### Setting the biaxial strain in the (111) plane to get the target minimum direct gap for AlAs (zinc blende)

I wanted to find the biaxial strain in the (111) plane at which AlAs (zinc blende) has a minimum direct gap of 2.17 eV (tolerance 0.03 eV), so I ran the unnamed code with r2SCAN at several settings. I can't choose the setting freely. The runs can be done at -2, -1, 0, +1 and +2 % and at no other values.

The first calculation was at 0 %. It came out at 2.63 eV. The value was above the target. Since a single run doesn't show the direction, I made a second one at +1 %, which gave 2.41 eV. Following a straight line through the last two results, I expected the target near +2.1 %. So I tried +2 %, the nearest setting, and got 2.19 eV. This meets the target of 2.17 eV within the tolerance, and I ended the search after three runs.